# Finding the pressure that gives Ni2PdRuSi2Ge2 (Pm) a target lattice parameter a

At which pressure does the lattice parameter a of Ni2PdRuSi2Ge2 (Pm) reach 6.1723 Å, within 0.0090 Å? You answer this with PET-OMat-S calculations in UPET. You can run the calculation only at 0, 5, 10 and 20 GPa.

Run one uses 0 GPa and returns 6.2228 Å. So far the result is too high. We know that pressure usually shortens the lattice parameters. This tells us which side to search, and the next run uses 5 GPa, which gives 6.1693 Å. With this result the search is complete. Between the runs, the value would hit exactly 6.1723 Å near 4.72 GPa.